This section looks for a crystal among 10 films that contain indium whose ionisation energy is 5.6 eV, within 0.1 eV. Candidates are calculated one after another with PBEsol in VASP. From earlier calculations, the candidates have the following values of the band gap.

| candidate | crystal structure | film | band gap (eV) |
|---|---|---|---|
| CaIn2P2(11-20) | P6_3/mmc | 8.0 Å | 0.33 |
| YScIn2N4(010) | – | 9 Å, Y at the surface | 1.39 |
| Y2ScInN4(11-20) | R3m | 8.4 Å | 0.70 |
| Ga3InAs2P2(010) | Cm | 6.0 Å | 0.30 |
| ScAlIn2N4(11-20) | – | 7 Å, Al at the surface | 1.40 |
| ScInN2(010) | Cm | 5.3 Å | 0.98 |
| GaInS3(10-10) | R32 | 7.3 Å | 1.44 |
| In5As4P(100) | I-4 | 4.8 Å | 0.32 |
| AlInP2(010) | Cm | 4.0 Å | 2.07 |
| AlGa2In2P5(010) | Imm2 | 4.0 Å | 1.60 |

Within films that contain indium, earlier results point to a higher ionisation energy for those with a larger band gap, in most cases. This serves as a guide in the search.

The search begins with GaInS3(10-10), which gives 6.4 eV. With the result too high, ScInN2(010) follows, having a smaller band gap of 0.98 eV. It gives 4.4 eV. By a linear estimate from the last two results, the target corresponds to a band gap of about 1.26 eV. Among those left, YScIn2N4(010) is nearest with 1.39 eV. It gives 3.5 eV. Contrary to the rule of thumb, YScIn2N4(010) took the value further from the target. Clearly band gap does not decide everything, and the search continues. With the result too low, ScAlIn2N4(11-20) follows, having a larger band gap of 1.40 eV. It gives 5.6 eV. That is within the tolerance: the crystal sought is ScAlIn2N4(11-20), with 5.6 eV, found after four runs.